Among 9 crystals of space group Cm, a crystal with a minimum direct gap of 1.94 eV within 0.07 eV is sought. The minimum direct gap is obtained for one candidate after another from HSE06@PBE calculations in GPAW 26.7.0. The calculations were performed on structures that had been relaxed beforehand with r2SCAN. Known values of the mean atomic mass for the candidates are as follows.

```
candidate   mean atomic mass (u)
Al3InO6                    29.18
B4PN3                      14.53
Zn4TeSe2S                  72.39
Al3GaSe6                   62.45
Ga3SbN4                    48.37
Al5SbAs5P                  55.19
Al5GaSb2P4                 47.67
GaAlSb2                    85.06
NaLiY2S4                   42.00
```

For crystals of space group Cm, earlier results indicate that the minimum direct gap is mostly smaller where the mean atomic mass is higher. This trend is used to select the next candidate.

The search begins with Al5SbAs5P. Its minimum direct gap is calculated as 1.22 eV.

With the result too low, a candidate with a lower mean atomic mass is selected, namely NaLiY2S4 at 42.00 u. It yields 2.94 eV.

Using a linear estimate from the last two results, the target corresponds to a mean atomic mass of about 49.67 u. Ga3SbN4 is closest with 48.37 u, and its calculation yields 1.97 eV.

The search concludes with Ga3SbN4, whose value of 1.97 eV is within tolerance of the target of 1.94 eV.